### Searching among crystals of space group P6_3/mmc that contain carbon for a prescribed density

Among 10 crystals of space group P6_3/mmc that contain carbon, we look for one whose density comes to 8.6 g/cm³ within 0.3 g/cm³, calculating the density with r2SCAN in VASP 6.6.1 for one candidate after another. Each candidate's mean atomic mass is known beforehand, as the following table shows.

| candidate | mean atomic mass (u) |
|---|---|
| Hf3AlC2 | 97.7 |
| Nb2GaC | 66.9 |
| TiC | 29.9 |
| GaMo2C | 68.4 |
| LiBC | 9.9 |
| InC | 63.4 |
| LiGaC | 29.6 |
| Mo2AlC | 57.7 |
| Ti3AlC2 | 32.4 |
| LiAlC | 15.3 |

The candidates are chosen with a rule drawn from earlier results for crystals of space group P6_3/mmc that contain carbon, in which those with a higher mean atomic mass have mostly shown a higher density. The first candidate is LiGaC, whose density comes out as 4.0 g/cm³. Since the result falls short of the target, we turn to a higher mean atomic mass and take GaMo2C, with 68.4 u, which gives 8.6 g/cm³. This meets the target 8.6 g/cm³ within the tolerance, and the search among the crystals concludes after two runs.